The question was at which biaxial strain in the (0001) plane the mean nearest-neighbour distance of Si9Ge5 (R3m) would reach 2.361 Å, within 0.002 Å, and we answered it with MACE-MPA-0 calculations in MACE 0.3.16. Only the settings -4.5, -3, -1.5 and 0 % are admissible for the calculations.

We started at 0 % and got 2.391 Å. Since stretching a crystal usually moves its atoms apart, and our value was too high, we went to −1.5 % next. It came out at 2.377 Å. A straight line through the last two runs reached the target at about −3.2 %. The nearest setting available was −3 %, and it gave 2.360 Å. This result was close enough to the target of 2.361 Å, and the search ended after three runs.